## Finding a crystal with a chosen formation energy among crystals that contain cadmium

Which of 10 crystals that contain cadmium had a formation energy of -0.4546 eV/atom, within 0.0600 eV/atom? To find out, we calculated the formation energy of one candidate at a time, using PBE in Quantum ESPRESSO. Before starting, we collected the known mean atomic mass of each candidate in a table.

```
candidate       structure  mean atomic mass (u)
Sc2CdS4               I-4                    47
Li4Cd2SiGeO8           C2                    30
CdSn4Se4S            Imm2                    94
ZnBeCdTe3            P3m1                    95
CdSe          zinc blende                    96
Cd5TeSe4            I-4m2                   101
Mg5Cd2O7           I4/mmm                    33
Mg2Zn3Cd2O7           R3m                    42
Mg2Zn5CdO8            R3m                    38
SrCd2P2             P-3m1                    75
```

Among crystals that contain cadmium, a higher mean atomic mass had mostly gone together with a higher formation energy in earlier results. This pattern helped us decide which candidate to try.

The first candidate was Mg2Zn5CdO8, and its formation energy came out as -1.6349 eV/atom.

Too low. We moved to a crystal with a higher mean atomic mass and chose CdSn4Se4S, at 94 u. Its result was -0.4424 eV/atom.

This crystal met the target of -0.4546 eV/atom within the tolerance, so we stopped.